The pressure is sought at which ScGa2InO6 (P3m1) has a density of 5.890 g/cm³ within 0.009 g/cm³. Each run is a PBEsol calculation in Quantum ESPRESSO. Settings other than 0, 2, 4 and 6 GPa are not available.

The first run, at 0 GPa, gives 5.703 g/cm³. The current value is too low. It is known that pressure raises the density, so the search moves to 4 GPa and obtains 5.826 g/cm³. By a straight line through the last two results, the target lies at about 6.1 GPa. Run at the nearest setting, 6 GPa: 5.885 g/cm³. This meets the target within the tolerance, and no further runs are needed.